**Which of the crystals with the half-Heusler structure has the wanted net spin moment per atom?**

Among 8 crystals with the half-Heusler structure, we want one whose net spin moment per atom is 0.379 μB, within 0.040 μB. The net spin moment per atom comes from PBE calculations in GPAW, one crystal at a time. We already know the density of states near the Fermi level of every candidate from earlier calculations:

```
candidate	DOS within 0.2 eV of the Fermi level (states/eV per atom)
MnCoSe	0.6
CoNiSi	1.5
MnCoTe	0.4
VPtSi	0.8
MnNiAs	0.3
MnCoS	0.7
TiFeSb	0.9
AlCoNi	1.6
```

We use a trend from earlier results. In crystals with the half-Heusler structure, a higher density of states near the Fermi level usually comes with a smaller net spin moment per atom.

For MnCoTe, the first candidate, the net spin moment per atom is 1.333 μB.

The result is too high, so we go to a higher density of states near the Fermi level. The next candidate is CoNiSi (density of states near the Fermi level 1.5 states/eV per atom). We get 0.468 μB.

A straight line through the last two results puts the target at a density of states near the Fermi level of about 1.6 states/eV per atom. Of the crystals left, AlCoNi comes nearest, with 1.6 states/eV per atom. It gives 0.396 μB.

The search ends here, after three runs. This is the crystal we looked for.